Which share of S replaced by Te gives the mean nearest-neighbour distance we want for TaWS4 (single layer)

Goal: find the share of S replaced by Te that brings the mean nearest-neighbour distance of TaWS4 (single layer) to 2.6222 Å, give or take 0.0200 Å. Method: MACE-MPA-0, code: MACE 0.3.16. Only 0, 25, 50, 75 and 100 % are available as settings for a run.

A first calculation at 0 % yields 2.4385 Å. The first run sat at one end of the available range and came out too low, so only settings on one side remain. The next run uses 25 % and gives 2.4873 Å. A straight line through the last two runs reaches the target at about 94 %. The nearest setting we can use is 100 %, and it gives 2.7643 Å. Drawing a straight line through the last two points puts the target near 62 %. So we go to 50 %, which gives 2.5349 Å. The linear estimate from the two latest results is about 69 %. At 75 %, the nearest available setting, the result is 2.6098 Å. That meets the target of 2.6222 Å within the tolerance, so no further runs are needed.